To find the biaxial strain in the (0001) plane for which the mean nearest-neighbour distance of Al5BN6 (R3) equals 1.767 Å within 0.001 Å, we run a series of PBEsol calculations in VASP. Runs are only possible at the following settings: -0.5, 0, +0.5 and +1 %.

We start at 0 %, which gives 1.760 Å.

So far the value is too low. Since stretching a crystal usually moves its atoms apart, the next run moves to the side that this points to, with +1 %, and gives 1.767 Å. This meets the tolerance, and the search ends here, having taken two runs in total.